The question is at which biaxial strain in the (0001) plane the volume per atom of Rh2O3 (R-3c) reaches 10.706 Å³, within 0.010 Å³. This can be answered with calculations using r2SCAN in the unnamed code. Of all the settings one might want, only -0.8, 0, +0.8 and +1.6 % can actually be computed.

At +0.8 % the result is 10.645 Å³. So far the result is too low, and because stretching a crystal usually gives it more volume, the search moves to +1.6 %. That run gives 10.709 Å³. That falls within the tolerance around the target, which ends the search. Between the runs, an interpolation gives about +1.562 % as the setting for exactly 10.706 Å³.